### Screening crystals with the rock-salt structure that contain phosphorus by density of states near the Fermi level

The task: find, among 8 crystals with the rock-salt structure that contain phosphorus, a crystal whose density of states near the Fermi level equals 0.7 states/eV per atom to within 0.1 states/eV per atom. r2SCAN calculations in GPAW handle one candidate at a time.

From earlier calculations we already know the volume per atom of every candidate. The table collects these values.

```json
[
  {"candidate": "ScP", "volume per atom (Å³)": 18.8},
  {"candidate": "AlP", "volume per atom (Å³)": 16.1},
  {"candidate": "YP", "volume per atom (Å³)": 22.9},
  {"candidate": "BP", "volume per atom (Å³)": 10.1},
  {"candidate": "SnP", "volume per atom (Å³)": 21.4},
  {"candidate": "GaP", "volume per atom (Å³)": 16.9},
  {"candidate": "WP", "volume per atom (Å³)": 15.1},
  {"candidate": "InP", "volume per atom (Å³)": 20.7}
]
```

We let earlier results guide the choice: for crystals with the rock-salt structure that contain phosphorus, the density of states near the Fermi level is mostly lower where the volume per atom is larger.

The search begins with WP and obtains 1.0 states/eV per atom. The result exceeds the target. Next comes ScP, whose volume per atom is larger at 18.8 Å³, and it yields 0.1 states/eV per atom. Fitting a straight line to the last two results places the target at a volume per atom of about 16.3 Å³. AlP, at 16.1 Å³, is the closest of those left, and its result is 0.3 states/eV per atom. The results so far and the search rule put the volume per atom of the wanted crystal between 15.1 Å³ and 16.1 Å³. No untried candidate falls in that range, so the search ends without a match. The closest result belongs to WP, with 1.0 states/eV per atom.